**Search for a target surface energy among films that contain molybdenum**

Among 11 films that contain molybdenum, one with a surface energy of 2.9 J/m² within 0.1 J/m² is sought. Candidates are calculated one after another using PBE in Quantum ESPRESSO. The mean nearest-neighbour distance of every candidate is known from earlier calculations and is given in the following table.

| candidate | crystal structure | film | mean nearest-neighbour distance (Å) |
|---|---|---|---|
| WMoSi4(010) | Pmmn | 7.9 Å | 2.55 |
| NbW2Mo3(010) | Amm2 | 9.0 Å | 2.70 |
| Mo3Si4Ge2(001) | C2/m | 18.6 Å | 2.59 |
| TiMo(100) | Cmmm | 4.8 Å | 2.58 |
| MoO2(001) | P4_2/mnm | 4.8 Å | 1.88 |
| WMo(010) | Cmmm | 18.0 Å | 2.71 |
| HfMoSi(001) | Pnma | 16.4 Å | 2.59 |
| MoGe(10-10) | P6/mmm | 6.2 Å | 2.58 |
| MoP(11-20) | WC type | 8.1 Å | 2.42 |
| MoN(11-20) | WC type | 7.2 Å | 2.12 |
| TiNiWMo(110) | F-43m | 6.6 Å | 2.60 |

Among films that contain molybdenum, a larger mean nearest-neighbour distance has in earlier results mostly gone together with a higher surface energy, and the selection follows this relation.

The first candidate is Mo3Si4Ge2(001), with a surface energy of 1.7 J/m². A result below the target calls for a crystal with a larger mean nearest-neighbour distance. The next candidate, WMo(010) (2.71 Å), gives 3.0 J/m². With its result inside the tolerance, this crystal is the one sought, and no further candidates are examined.